Which of 10 crystals of three elements has a mean nearest-neighbour distance of 2.947 Å, within 0.040 Å? We calculate the mean nearest-neighbour distance one candidate at a time with MACE-MPA-0 in MACE.

Known values of mean atomic mass for all candidates are given below.

```
candidate,mean atomic mass (u)
KLaBi (I4/mmm),129.0
Pb4TeS3 (Pm-3m),131.6
MnCo5Pt2 (I4/mmm),92.5
GdAuSn (half-Heusler),157.6
NiRuSi2 (Pmn2_1),54.0
Mg2In2O5 (P6_3/mmc),39.8
MgMoO4 (I4_1/amd),30.7
MnAl2Co (P4/mmm),42.0
Co4Si3Ge (Amm2),49.1
GaInSb2 (C222),107.0
```

Earlier results show that crystals of three elements with a higher mean atomic mass mostly have a larger mean nearest-neighbour distance. The selection follows this trend.

For Co4Si3Ge, the first candidate, the mean nearest-neighbour distance is 2.342 Å. The value is too low. GaInSb2, with a higher mean atomic mass (107.0 u), gives 2.926 Å. This crystal meets the target of 2.947 Å, ending the search after two runs.